### A search through crystals that contain aluminium for a given effective hole mass

Calculations with mBJ in VASP 6.6.1, one candidate at a time, are used to find which of 10 crystals that contain aluminium has an effective hole mass of 0.37 mₑ, allowing 0.04 mₑ. The crystal structures used here had previously been brought to equilibrium with LDA.

What earlier calculations tell us about the minimum direct gap of the candidates is summarised in this table.

| candidate | minimum direct gap (eV) |
|---|---|
| Ca2TaAlO6 (P4/mmm) | 3.6 |
| LiAlO2 (R-3m) | 8.8 |
| Al5GaN6 (P31m) | 5.1 |
| LiAlS2 (R-3m) | 4.1 |
| Al5SbAs2P2 (I-4m2) | 1.7 |
| TaAlSn2O6 (P4/mmm) | 1.7 |
| ScAlInN3 (P3m1) | 3.2 |
| TaAlGe2O6 (Fm-3m) | 2.9 |
| LiAlTe2 (R-3m) | 1.1 |
| LiAlSe2 (R-3m) | 2.8 |

The choice is guided by a trend seen in earlier results for crystals that contain aluminium: those with a larger minimum direct gap mostly have a larger effective hole mass as well.

First in line is LiAlO2, with a calculated effective hole mass of 2.12 mₑ. Since the value is above the target, the search moves to a crystal with a smaller minimum direct gap, namely Al5SbAs2P2 (1.7 eV), which gives 0.44 mₑ. Drawing a straight line through the two latest results suggests a minimum direct gap of roughly 1.4 eV. The nearest remaining candidate is LiAlTe2, at 1.1 eV, which yields 0.39 mₑ. That falls inside the tolerance, so this is the crystal the search set out to find.